The task is to find, among 9 crystals of space group P2_1/c, one with a density of 8.51 g/cm³, within 0.20 g/cm³. Candidates are calculated one after another with PBEsol in SIESTA 5.4.2. For all candidates, the mean atomic mass is known in advance:

| candidate | mean atomic mass (u) |
|---|---|
| Ag2Te | 114 |
| NbAlO4 | 31 |
| MgNiTe4 | 99 |
| PdBi | 158 |
| VRuO4 | 36 |
| TiCo2NiSi2 | 47 |
| CsHSO4 | 33 |
| SnSiO4 | 35 |
| TaNO | 70 |

Earlier results for crystals of space group P2_1/c show that those with a higher mean atomic mass mostly have a higher density, and we use this to guide the choice.

1. We start with PdBi, which gives 12.39 g/cm³.
2. The result lies above the target, so we pick MgNiTe4, whose mean atomic mass of 99 u is lower. Its result is 6.54 g/cm³.
3. From a straight line through the two most recent results, the target corresponds to a mean atomic mass of about 119 u. The closest remaining crystal is Ag2Te (114 u), with a result of 8.59 g/cm³.

This crystal meets the target within the tolerance, and no further candidates need to be checked.